Finding the biaxial strain in the (0001) plane at which AlCuTe2 (P3m1) reaches a target mean nearest-neighbour distance

The task is to tune the biaxial strain in the (0001) plane for AlCuTe2 (P3m1) until its mean nearest-neighbour distance is 2.546 Å, give or take 0.001 Å. Each run is a PET-MAD-S 1.6+D3(BJ) calculation in UPET. Only -1, -0.5, 0, +0.5 and +1 % can be used as settings.

We start at 0 %. The result is 2.558 Å. We try -1 % next, because the value is too high and stretching a crystal usually moves its atoms apart. The run gives 2.546 Å. The tolerance is met, and no further run is needed.